## Search over biaxial strain in the (001) plane for a prescribed mean nearest-neighbour distance of HfSn3O8 (P2/m)

This section describes a search for the biaxial strain in the (001) plane that brings the mean nearest-neighbour distance of HfSn3O8 (P2/m) to 2.0657 Å, within 0.0020 Å. All runs use PBEsol in VASP 6.6.1. Runs can be carried out at -1.2, 0, +1.2 and +2.4 % only.

The first run, at 0 %, gives 2.0702 Å. With the value too high, the relation that stretching a crystal usually moves its atoms apart determines the side on which to continue. The run at -1.2 % returns 2.0625 Å. Since -1.2 % and 0 % are neighbours and their results fall on either side of 2.0657 Å without meeting the tolerance, no further setting remains to be tried. Of the two, -1.2 % comes closest, with 2.0625 Å. Interpolating linearly gives an estimate of about -0.7 %.